My aim in this section is to find the biaxial strain in the (0001) plane at which WMo3Se4S4 (P3m1) attains a band gap of 0.43 eV, to within 0.01 eV. The calculations were done with PBE, using CP2K 2026.2. The atomic positions and cell shapes are those obtained by an earlier relaxation with PBE+D3(BJ). Calculations are available only at the following settings: -2.4, -1.2, 0, +1.2 and +2.4 %.

At +2.4 %, the starting point, the result is 0.29 eV.

I began at one end of the range of settings, and the result there was too low. All remaining candidates lie on the opposite side, so the second run uses +1.2 %. It gives 0.43 eV.

The result falls within the tolerance, and two runs were enough to reach it.